**Selecting a crystal by band gap from crystals that contain zinc**

This search looks for a crystal with a band gap of 5.698 eV, within 0.200 eV, among 13 crystals that contain zinc. Each candidate in turn gets an HSE06 calculation in VASP. The crystal structures come from a prior relaxation with r2SCAN. Below, each candidate appears with its known mean atomic mass.

| candidate | structure | mean atomic mass (u) |
|---|---|---|
| Zn4Bi2O | I4/mmm | 99.4 |
| Mg3Zn5O8 | Pm | 33.0 |
| ZnCdSe2 | P3m1 | 83.9 |
| ZnGeAs2 | P-4m2 | 72.0 |
| ZnPb2Te2Se | P3m1 | 135.7 |
| ZnCd3Te3Se | R3m | 108.0 |
| ZnAlNO | Pmc2_1 | 30.6 |
| ZnGaSbS | R3m | 72.2 |
| ZnHgSe2 | Cm | 106.0 |
| Mg3ZnSi2O8 | R-3m | 23.0 |
| ZnHgS2 | Pmc2_1 | 82.5 |
| ZnBeS2 | P-4m2 | 34.6 |
| ZnSe | P6_3mc | 72.2 |

For crystals that contain zinc, earlier results indicate that the mean atomic mass and the band gap mostly move in opposite directions. The search therefore picks candidates by their mean atomic mass.

We start with ZnCdSe2, which gives 1.730 eV. To bring the result up toward the target, we choose a lower mean atomic mass: Mg3ZnSi2O8 with 23.0 u, giving 5.741 eV. This meets the target of 5.698 eV, and the search stops after two runs.